**Finding the pressure that gives LiCuCl2 (R-3m) a chosen effective electron mass**

Calculations with r2SCAN+D3(BJ) in the unnamed code determine the pressure that brings the effective electron mass of LiCuCl2 (R-3m) to 0.415 mₑ within 0.004 mₑ. Runs are possible only at 0, 3, 6, 9 and 12 GPa.

At 6 GPa: 0.422 mₑ. The value is too high, and the direction is not yet known. A second run at 3 GPa gives 0.412 mₑ. That matches 0.415 mₑ within tolerance, and the search stops here, after two runs. The setting for exactly 0.415 mₑ, interpolated between runs, is about 3.90 GPa.